A crystal with a specified maximum zone-centre phonon frequency without LO shift from among crystals of three elements

We sought which of 12 crystals of three elements has a maximum zone-centre phonon frequency without LO shift of 129.4 cm⁻¹, within 30.0 cm⁻¹, calculating the maximum zone-centre phonon frequency without LO shift one candidate at a time with r2SCAN in VASP 6.6.1. Earlier calculations provide the bulk modulus for every candidate, as summarized below.

```
candidate     structure  bulk modulus (GPa)
TiNbRu2         Heusler               242.1
YPdBi      half-Heusler                85.8
GaAlAs2             R3m                74.3
YCdPd      half-Heusler                76.2
NbInO4             P2/c               182.2
AlInO3              R3c               190.4
KMgBi            P4/nmm                22.2
ScAlO3              R3c               194.8
CdCN2              R-3m                99.0
In2SbAs             R3m                48.9
ZrGeO4             Cmmm               227.8
PtSnS4             P2/m                93.4
```

In earlier results for crystals of three elements, crystals with a higher bulk modulus mostly had a higher maximum zone-centre phonon frequency without LO shift as well, which guides the selection here.

The first candidate is NbInO4, with a calculated maximum zone-centre phonon frequency without LO shift of 808.2 cm⁻¹. The value lies above the target, and the next candidate, YPdBi, has a lower bulk modulus of 85.8 GPa. It yields 158.4 cm⁻¹. The search therefore ends with this crystal, which is the one that was sought.